The question is simple: for which share of N replaced by P does the mean nearest-neighbour distance of MgZnSi2N4 (P2_1) come to 1.87 Å, within a margin of 0.02 Å? Calculations with PBE in the unnamed plane-wave code supply the answer. Any answer has to come from a short list, since runs are available at 0, 37.5, 62.5, 75 and 100 % and nowhere in between.

A first calculation at 62.5 % comes out at 2.01 Å. This is above the target, but one run alone cannot say in which direction to move. A second run at 100 % gives 2.31 Å. A linear estimate from the last two runs points to roughly 45 %, so the next run is at 37.5 %, the nearest available, giving 1.94 Å. The change was in the right direction, though too small. Pushing on to 0 % gives 1.83 Å. Neither 0 % nor 37.5 % will do, although the target of 1.87 Å sits between their results. These are neighbouring settings, so nothing in between is available. The best that can be offered is 0 %, at 1.83 Å, while a linear estimate places the ideal setting near 14 %.